Search over pressure for TiNbIr2O8 (Cmmm), target mean nearest-neighbour distance 1.9788 Å within 0.0010 Å, using r2SCAN in VASP. Runs are possible only at 0, 4, 8 and 12 GPa.

The first setting, 0 GPa, gives 1.9889 Å. Because pressure usually brings the atoms closer together and the current value is too high, 8 GPa is tried next. It gives 1.9685 Å. A straight line through the last two runs reaches the target near 4.0 GPa. The nearest available setting is 4 GPa, which gives 1.9787 Å. This lies within tolerance. No further runs are needed.